### Finding a crystal with a set minimum direct gap among crystals that contain selenium

Which of 10 crystals that contain selenium has a minimum direct gap of 1.513 eV, within 0.080 eV? The minimum direct gap is calculated with PBE in Elk 10.4.9, one candidate at a time. Structures were relaxed beforehand with PBEsol. The mean atomic mass of each candidate, known beforehand, is listed below.

<table>
<tr><th>candidate</th><th>mean atomic mass (u)</th></tr>
<tr><td>Li2Se (antifluorite)</td><td>30.95</td></tr>
<tr><td>MgZnSe2 (R-3m)</td><td>61.91</td></tr>
<tr><td>Pb2SeS (P4/mmm)</td><td>131.36</td></tr>
<tr><td>PbSe (rock salt)</td><td>143.09</td></tr>
<tr><td>ZrSe2 (P4_2/nmc)</td><td>83.06</td></tr>
<tr><td>ZnCdSeS (P3m1)</td><td>72.21</td></tr>
<tr><td>Zn3CdSeS3 (R3m)</td><td>60.46</td></tr>
<tr><td>Cd2Sn2SeS3 (Cm)</td><td>79.67</td></tr>
<tr><td>Mg4Te3Se (P-4m2)</td><td>69.87</td></tr>
<tr><td>ZnCd3TeSe3 (P3m1)</td><td>95.89</td></tr>
</table>

Guide for the choice: in earlier results for crystals that contain selenium, the minimum direct gap was mostly smaller where the mean atomic mass was higher.

The first candidate is Li2Se, with a minimum direct gap of 3.502 eV.

Too high, so next comes a crystal with a higher mean atomic mass: ZnCd3TeSe3, at 95.89 u. It gives 0.590 eV.

From the last two results, a linear estimate puts the target near a mean atomic mass of 75.31 u. The next candidate is therefore ZnCdSeS, with 72.21 u. It gives 0.690 eV.

Below the target. Next is Zn3CdSeS3, whose mean atomic mass is lower at 60.46 u, with a result of 1.548 eV.

It meets the target 1.513 eV, and the search ends with this crystal.